The question addressed is which of 15 crystals of space group C2/m has an effective hole mass of 1.250 mₑ, within 0.030 mₑ. The effective hole mass is calculated one candidate at a time with r2SCAN+rVV10 in the unnamed plane-wave code.

Below, the candidates are listed together with their band gap, known from earlier calculations.

| candidate | band gap (eV) |
|---|---|
| TiPtS4 | 0.441 |
| PdSiS3 | 1.333 |
| Sc4BN5 | 0.509 |
| Sc4InN5 | 1.089 |
| Sc6GaN7 | 0.638 |
| Bi4Sb2Te8S | 0.421 |
| PtSnS4 | 1.016 |
| Sr2Sb2S3O2 | 1.289 |
| Sc6BN7 | 0.479 |
| HfPtS4 | 0.766 |
| Ti3Pb2O8 | 1.892 |
| InS | 1.409 |
| Mg4Zn2CdO7 | 2.287 |
| PbSbS2Br | 1.404 |
| MgCdH4O4 | 3.073 |

Among crystals of space group C2/m, a larger band gap has mostly been found together with a larger effective hole mass in earlier results. The choice of the next candidate is guided by this.

A first calculation was made for PtSnS4, giving 0.531 mₑ. The value is too low. The search moves to a larger band gap. For Mg4Zn2CdO7, with 2.287 eV, the result is 1.234 mₑ. The result matches the target, 1.250 mₑ, and this crystal is accepted. The search is completed after two runs.